The band gap across crystals that contain indium: a search for one value

Which of 10 crystals that contain indium has a band gap of 7.02 eV, within 0.09 eV? We calculate the band gap with HSE06@PBE in GPAW 26.7.0, one candidate at a time. r2SCAN supplies the relaxed structures on which these calculations rest. Our starting point is the mean atomic mass of each candidate, listed below.

```json
[
  {"candidate": "AlIn2Sb3", "structure": "C222_1", "mean atomic mass (u)": 104},
  {"candidate": "Al3Ga2InN6", "structure": "Cm", "mean atomic mass (u)": 35},
  {"candidate": "Al2InP3", "structure": "Imm2", "mean atomic mass (u)": 44},
  {"candidate": "InPbI3", "structure": "Cmcm", "mean atomic mass (u)": 141},
  {"candidate": "YGaIn2N4", "structure": "Pm", "mean atomic mass (u)": 56},
  {"candidate": "In8AsP7", "structure": "Cm", "mean atomic mass (u)": 76},
  {"candidate": "Na3InF6", "structure": "Fm-3m", "mean atomic mass (u)": 30},
  {"candidate": "Al2Ga3InN6", "structure": "R3", "mean atomic mass (u)": 38},
  {"candidate": "ZnIn4CdO8", "structure": "F-43m", "mean atomic mass (u)": 55},
  {"candidate": "AlGaInSb3", "structure": "Cc", "mean atomic mass (u)": 96}
]
```

Among crystals that contain indium, a higher mean atomic mass mostly goes with a smaller band gap, according to earlier results. This guides our next pick.

1. We start with Al3Ga2InN6, whose band gap comes out at 3.24 eV.
2. Too low. A lower mean atomic mass should help, so we try Na3InF6 (30 u) and get 6.97 eV.

With this crystal the search is complete after two runs, since it is the one we are looking for.